Matching a set density: survey of crystals of space group R-3

This memo sets out a search among 11 crystals of space group R-3 for a density of 5.6 g/cm³ within 0.1 g/cm³, calculating one candidate at a time with HSE06 in the unnamed code. For guidance, the mean atomic mass of each candidate, already known, is tabulated below.

```
candidate	mean atomic mass (u)
BaTiO3	47
CoPtF6	46
CaGeO3	32
ZrNiO3	40
La2MnNiO6	49
MgHfF6	40
La2CdSiO6	51
CaTiO3	27
Sc6TeO12	31
MgSnO3	38
Ba2SrRuO6	56
```

The selection draws on earlier results for crystals of space group R-3, in which a higher mean atomic mass has mostly been accompanied by a higher density.

The first candidate is ZrNiO3, with a density of 5.8 g/cm³.

Since the value is too high, the search moves to a lower mean atomic mass and takes MgSnO3 (38 u), which yields 5.6 g/cm³.

The result lies within tolerance of the target of 5.6 g/cm³, so the search closes with this crystal.